# Finding the biaxial strain in the (001) plane at which ZrHfO4 (P-4m2) reaches a target minimum direct gap

Goal: find the biaxial strain in the (001) plane that gives ZrHfO4 (P-4m2) a minimum direct gap of 6.24 eV, to within 0.01 eV. Method: G0W0@LDA in ABINIT. Geometry: relaxed with PBE before the calculations shown here. The setting is limited to a fixed set. It can take -1.5, -1, -0.5 and 0 %, and nothing in between.

The search begins at 0 %, where the value is 6.16 eV. As the first run was made at an end of the range and fell short, there is just one direction left to explore. Trying -0.5 % gives 6.20 eV. The last two runs define a straight line. It meets the target at roughly -1.00 %. At -1 %, the nearest setting, we get 6.24 eV. That is close enough to 6.24 eV. We stop here.